**Tuning the in-plane stress of Nb3Al2Mo3 (R32) by biaxial strain in the (0001) plane**

For Nb3Al2Mo3 (R32), the biaxial strain in the (0001) plane is adjusted until the in-plane stress comes to 2.970 GPa, within 0.600 GPa. The in-plane stress is calculated with PBEsol in Quantum ESPRESSO 7.5. Runs are available only at -2, -1, +1 and +2 %.

The first run, at −2 %, gives −6.888 GPa. So far the result is too low. Because more stretching needs more tensile stress, the search moved to +1 %. That run gave 2.971 GPa. No further runs are needed. The tolerance is met.